PBE calculations in VASP, one candidate at a time, are used to find which of 10 crystals that contain zinc reaches a refractive index of 2.100 within 0.030. Each candidate's minimum direct gap, taken from earlier calculations, is listed in the table.

| candidate | structure | minimum direct gap (eV) |
|---|---|---|
| ZnAl2O4 | spinel | 3.8 |
| MgZnSe2 | P6_3mc | 1.6 |
| MgZnSn2O6 | R3 | 2.0 |
| Sc2ZnO4 | spinel | 3.0 |
| ZnF2 | rutile | 3.5 |
| Zn4SeS3 | R3m | 1.4 |
| MgZn3Se4 | Pmm2 | 1.4 |
| ZnS | wurtzite | 2.1 |
| MgZnSi2O6 | R3 | 4.5 |
| MgZnGe2O6 | R3 | 2.8 |

Earlier results show that crystals that contain zinc with a larger minimum direct gap mostly have a lower refractive index. The selection follows this trend.

1. First, ZnS is calculated: 2.418.
2. Too high. A larger minimum direct gap is needed, so Sc2ZnO4 (minimum direct gap 3.0 eV) is calculated, giving 2.121.

This is the crystal sought, found after two runs.